The volume per atom of Sb (R-3m) should reach 28.2 Å³ within 0.1 Å³. The pressure is varied to find the point. Method: LDA, program: GPAW 26.7.0. The available settings are 0, 0.5, 1 and 2 GPa. No others can be run.

Starting point: 0 GPa. Result: 28.9 Å³. The result is too high. From physics, pressure lowers the volume per atom. That points to 0.5 GPa as the next setting. 0.5 GPa gives 28.6 Å³. A straight line through the last two runs reaches the target at about 1.17 GPa. The nearest available setting is 1 GPa. It gives 28.3 Å³. The target was 28.2 Å³. This result is within the tolerance. No further runs are needed.